We want to find, among 8 crystals of space group I-4 that contain antimony, one whose longitudinal speed of sound is 4.20 km/s to within 0.07 km/s. Each candidate is calculated in turn with MACE-MPA-0 in MACE. For guidance, the table below gives the known mean atomic mass of each candidate.

| candidate | mean atomic mass (u) |
|---|---|
| In5SbP4 | 82.0 |
| In4SbAs2P | 95.2 |
| Be2GeSnSb4 | 87.1 |
| Al5SbP4 | 38.1 |
| AlGa4Sb5 | 91.5 |
| Al4Sb2AsP | 57.2 |
| Al4SbAs2P | 51.3 |
| Ga5SbP4 | 59.4 |

Since earlier results for crystals of space group I-4 that contain antimony show that those with a higher mean atomic mass mostly have a lower longitudinal speed of sound, we let the mean atomic mass guide which candidate comes next. A first calculation for Al4Sb2AsP gives a longitudinal speed of sound of 5.40 km/s. That is too high, so a crystal with a higher mean atomic mass is next: In5SbP4, whose mean atomic mass is 82.0 u. It gives 4.44 km/s. A linear estimate based on the last two results points to a mean atomic mass of about 88.2 u. Among the candidates still open, Be2GeSnSb4 (87.1 u) is nearest, giving 4.15 km/s. Since the result agrees with the target value, 4.20 km/s, within the tolerance, this is the crystal we wanted.